This section describes a search: at which biaxial strain in the (001) plane does the strain normal to the plane of Si4GeC3 (P-43m) come to -0.5 %, within 0.1 %? The calculations were done with r2SCAN, using the unnamed code. We can run the calculation at -1.6, -0.8, +0.8 and +1.6 %, and at no other setting.

A first run at +1.6 % yields -1.1 %.

The result so far is too low, and a crystal that is stretched in a plane usually gets thinner across it. On that basis the search continues with +0.8 %, which returns -0.6 %.

With this result inside the tolerance, the search is complete. It took two runs in total.